Finding the wanted effective electron mass among crystals that contain indium

Goal: among 12 crystals that contain indium, one with an effective electron mass of 0.18 mₑ, within 0.01 mₑ. The effective electron mass is calculated per candidate with r2SCAN+rVV10 in VASP 6.6.1. These calculations start from structures relaxed with r2SCAN. Earlier calculations give the band gap for every candidate. These values are collected in the following table.

```json
[
  {"candidate": "In2O3 (R-3c)", "band gap (eV)": 1.73},
  {"candidate": "In3As2P (C222)", "band gap (eV)": 0.35},
  {"candidate": "Ga3In2P5 (R3m)", "band gap (eV)": 1.18},
  {"candidate": "Al3InO6 (R3)", "band gap (eV)": 4.44},
  {"candidate": "Al3In5N8 (P3m1)", "band gap (eV)": 0.86},
  {"candidate": "In6SbAsP4 (C222)", "band gap (eV)": 0.44},
  {"candidate": "YSc6InN8 (C2/m)", "band gap (eV)": 0.78},
  {"candidate": "Al2In6AsP7 (P3m1)", "band gap (eV)": 1.42},
  {"candidate": "GaInCdTe4 (P222)", "band gap (eV)": 0.97},
  {"candidate": "NaSrIn3P4 (P-43m)", "band gap (eV)": 0.61},
  {"candidate": "InCdBr3 (Pnma)", "band gap (eV)": 2.43},
  {"candidate": "Al2GaIn2N5 (I-4m2)", "band gap (eV)": 1.34}
]
```

Earlier results for crystals that contain indium show that those with a larger band gap mostly have a larger effective electron mass. This guides the choice of the next candidate.

1. First we calculate In3As2P: the effective electron mass is 0.03 mₑ.
2. We need a higher value and therefore a larger band gap. The next candidate, Ga3In2P5 (1.18 eV), yields 0.15 mₑ.
3. The last two results, joined by a straight line, point to a band gap near 1.39 eV. Running Al2In6AsP7, whose band gap of 1.42 eV is the nearest among those left, gives 0.11 mₑ.
4. Against expectation, Al2In6AsP7 moved the result away from the target. The band gap alone does not decide, and the search continues. We need a higher value and therefore a larger band gap. The next candidate, In2O3 (1.73 eV), yields 0.18 mₑ.

This is the crystal the search was looking for.